The task is to find, among 14 crystals that contain yttrium, a crystal with a transverse speed of sound of 1.80 km/s, within 0.10 km/s. Candidates are calculated one at a time with r2SCAN in the unnamed code.

The table below gives the known mean atomic mass of each candidate.

```
candidate     structure  mean atomic mass (u)
Y2O3               Pnma                 45.16
YRh           CsCl type                 95.91
YInCu2          Heusler                 82.70
LuYAl2O6           Imm2                 41.38
LaYNb2O8             C2                 45.13
Y2BiSb           P4/mmm                127.14
YAu           CsCl type                142.94
YSc3Cu4           Im-3m                 59.74
Y3Sc2InN6          P3m1                 46.29
YZn2        cubic Laves                 73.22
YCd4BiO4         P4/mmm                 81.15
YAlO3              Imma                 32.78
GdY3Sc4O12           Pm                 39.79
YCd3              Fm-3m                106.53
```

Earlier results for crystals that contain yttrium show that a higher mean atomic mass mostly comes with a lower transverse speed of sound. This trend guides the choice of candidates.

The search starts with LuYAl2O6, which gives 4.00 km/s. The result is too high. The next candidate, Y2BiSb, has a higher mean atomic mass (127.14 u) and gives 2.36 km/s. The value lies above the target, so YAu, whose mean atomic mass is higher at 142.94 u, is calculated next. It gives 1.78 km/s. The result agrees with the target of 1.80 km/s within the tolerance. The search ends with this crystal.